At what share of Ag replaced by Li does AgBr (rock salt) get a Debye temperature of 135.0 K, within 7.0 K? Calculations with PET-OMAD-S in UPET 0.3.1 answer that. The available runs are at 0, 25, 75 and 100 %, and computing at any other setting was not possible.

A first run at 100 % yields 279.0 K. With the first run at the end of the range already too high, the search could only move one way. Running 25 % gave 159.7 K. The last two results, joined by a straight line, hit the target at roughly 9 %. So next is 0 %, giving 139.4 K. That is within tolerance of the target, so the search stops here.